This search aims to find which of 14 films with (11-20) faces reaches an ionisation energy of 4.5 eV, to within 0.1 eV. The calculations use PBE in VASP 6.6.1, one crystal after another. The geometry of each crystal came from an earlier relaxation with PBEsol, a method other than the one used for the values here. Earlier calculations already provide the band gap of each candidate, listed in the table below.

```
candidate	crystal structure	film	band gap (eV)
Ge2SnSe3(11-20)	P3m1	8.0 Å	0.698
Ca2IN(11-20)	R-3m	3.8 Å	1.374
SrAl2Si2(11-20)	P-3m1	8.4 Å	0.434
CdHgSeS(11-20)	R3m	8.5 Å	1.083
BaHfN2(11-20)	R3m	5.5 Å	0.179
MgZnPI(11-20)	P3m1	8.5 Å	1.645
SnC(11-20)	wurtzite	5.3 Å, H-capped	3.005
HgCdTe2(11-20)	–	9 Å, Te at the surface	0.977
AlH3(11-20)	R-3c	6.6 Å	2.321
LiCuBrCl(11-20)	P3m1	5.8 Å	2.549
CdSe(11-20)	wurtzite	4.3 Å	2.177
TiSiC2(11-20)	R3m	9.5 Å	0.778
ZnS(11-20)	wurtzite	3.8 Å	3.186
AlB2Sb2As(11-20)	P3m1	7.6 Å	0.405
```

The choice is guided by a trend seen in earlier results for films with (11-20) faces: those with a larger band gap mostly have a higher ionisation energy as well. To start with, HgCdTe2(11-20) is calculated and gives 5.0 eV. Since the value is above the target, the search moves to a crystal with a smaller band gap, namely SrAl2Si2(11-20) (0.434 eV), which gives 3.6 eV. A linear estimate places the target at a band gap of around 0.783 eV, so the next candidate is TiSiC2(11-20), whose band gap is 0.778 eV. It gives 4.2 eV. The search closes here with nothing found. The results so far, read together with the rule that guided each choice, place the wanted band gap between 0.778 eV and 0.977 eV. No candidate left to try lies in that range, and the closest any result came was TiSiC2(11-20)'s 4.2 eV.